Finding a match for a given substitution energy in mercury-doped crystals that contain selenium

Which of these 13 mercury-doped crystals that contain selenium has a substitution energy of 1.828 eV, within 0.030 eV? We calculate the substitution energy one candidate at a time, using r2SCAN in the unnamed code.

From earlier calculations, the distance to the site's neighbours of every candidate is known. It is listed below.

| candidate | crystal structure | defect | mean distance to neighbours (Å) |
|---|---|---|---|
| Zn4CdTe4Se | Imm2 | Hg-doped, cell of 50 atoms | 2.7588 |
| Ga2Se3 | Cc | Hg-doped, cell of 50 atoms | 2.6572 |
| GaCuSe2 | I-42d | Hg-doped, cell of 32 atoms | 2.6241 |
| Cu3PSe4 | Pmn2_1 | Hg-doped, cell of 32 atoms | 2.6804 |
| Zn4SeS3 | R3m | Hg-doped, cell of 32 atoms | 2.5204 |
| CdSe | wurtzite | Hg-doped, cell of 36 atoms | 2.6779 |
| InAgSe2 | I-42d | Hg-doped, cell of 40 atoms | 2.6623 |
| AlAgSe2 | I2_12_12_1 | Hg-doped, −1.5% biaxial strain in the (100) plane, cell of 32 atoms | 2.8179 |
| Ga3InSe4 | – | Hg-doped, sheet, cell of 32 atoms | 2.6371 |
| GaInSe2 | – | Hg-doped, sheet, cell of 32 atoms | 2.7809 |
| Mg3Zn3SeS5 | P3m1 | Hg-doped, cell of 36 atoms | 2.6034 |
| GaInCuAgSe4 | I-4 | Hg-doped, cell of 32 atoms | 2.6650 |
| Ga2SeS2 | I4_1md | Hg-doped, cell of 30 atoms | 2.5898 |

The choice follows a trend seen in earlier results. For mercury-doped crystals that contain selenium, those with a larger distance to the site's neighbours mostly have a lower substitution energy. Run 1 is Hg-doped Ga2Se3. The substitution energy comes out at 1.892 eV. Too high. Next is a crystal with a larger distance to the site's neighbours: Hg-doped GaInCuAgSe4, at 2.6650 Å. It gives 1.492 eV. Too low. We choose Hg-doped InAgSe2, with a smaller distance to the site's neighbours of 2.6623 Å. It gives 1.824 eV. This is the crystal in question, and the search is done.